Question: which thickness of a film with (10-10) faces gives Zn2SeS (P6_3mc) a band gap of 3.38 eV, within 0.01 eV? It is answered by runs with PBE0@PBE in GPAW. The crystal structures were relaxed beforehand with another method, PBEsol. The setting must be one of 6.7, 10.1, 13.4 and 16.8 Å, as no other runs are possible.

Run one is made at 10.1 Å and gives 3.46 eV. Since the value is too high and a single run gives no direction, a second run follows at 6.7 Å, with 3.61 eV. The last step went the wrong way, so the next run is at 16.8 Å, on the other side. It gives 3.38 eV. This is within the tolerance, so the search ends here.